We looked for a crystal with an electron affinity of 5.511 eV, within 0.100 eV, among 10 films with (110) faces. Each candidate was calculated in turn with PBE in GPAW.

Values of the mean nearest-neighbour distance, known for each candidate from earlier work, are given in the table below.

| candidate | crystal structure | film | mean nearest-neighbour distance (Å) |
|---|---|---|---|
| HfSnO4(110) | I4_1md | 4.8 Å | 1.9929 |
| GePb(110) | zinc blende | 4.6 Å | 2.7636 |
| SiO2(110) | I-4 | 12.5 Å | 1.6161 |
| Ba2YTaO6(110) | Fm-3m | 6.0 Å | 2.1223 |
| RbKAu2(110) | Heusler | 8.7 Å | 3.5033 |
| SrTe(110) | rock salt | 11.9 Å | 3.2891 |
| ScN(110) | rock salt | 9.6 Å | 2.1206 |
| GeSnO4(110) | I4_1md | 9.4 Å | 1.9149 |
| TaAlO4(110) | C2/m | 10.9 Å | 1.8603 |
| Ga2BiSb(110) | I-42d | 8.9 Å | 2.7071 |

Among films with (110) faces, a larger mean nearest-neighbour distance had mostly gone with a smaller electron affinity in earlier results. The choice of candidates followed this trend.

1. The first candidate was GeSnO4(110), whose electron affinity came out at 6.369 eV.
2. As the value was above the target, Ba2YTaO6(110) was calculated next, having a larger mean nearest-neighbour distance, 2.1223 Å. It gave 2.843 eV.
3. A linear estimate from the last two results placed the target near a mean nearest-neighbour distance of 1.9654 Å. The closest remaining candidate was HfSnO4(110), with 1.9929 Å, which gave 5.450 eV.

This crystal matched the target, and the search was complete after three runs.